Among 13 crystals that contain sulfur, the task is to identify a crystal whose Young's modulus equals 33.8 GPa within 2.0 GPa. Each candidate in turn is calculated with PET-MAD-S 1.6+D3(BJ) in UPET.

Earlier calculations provide the formation energy of each candidate, and the table below summarises them.

| candidate | structure | formation energy (eV/atom) |
|---|---|---|
| ZnCd3Te3S | R3m | -0.60 |
| Cd6TeSe2S3 | Cm | -0.75 |
| Hf2TiSnS8 | Cm | -1.48 |
| Hg3SeS2 | R3 | -0.26 |
| Mg3Cd3TeS5 | P31m | -1.20 |
| Ca2ZrHfS6 | R3 | -2.09 |
| Mg3Se2S | P3m1 | -1.55 |
| NaIn2AgS4 | C2/m | -0.87 |
| Hg4Se3S | Pm | -0.25 |
| Rb2TaNbS6 | Fm-3m | -1.29 |
| ZnAlInS4 | I-4 | -1.09 |
| Mo4Te2Se3S3 | Pm | -0.73 |
| ZnCd3TeS3 | R3m | -0.78 |

Earlier results suggest a useful rule for crystals that contain sulfur: where the formation energy is higher, the Young's modulus is mostly lower. The search followed this rule in choosing candidates.

The first candidate is NaIn2AgS4, and its Young's modulus comes out as 57.7 GPa. The value exceeds the target, and the search therefore moves to a higher formation energy. For Hg3SeS2, with a formation energy of -0.26 eV/atom, the result is 33.6 GPa. This value meets the target within the tolerance, so this crystal is the one being looked for.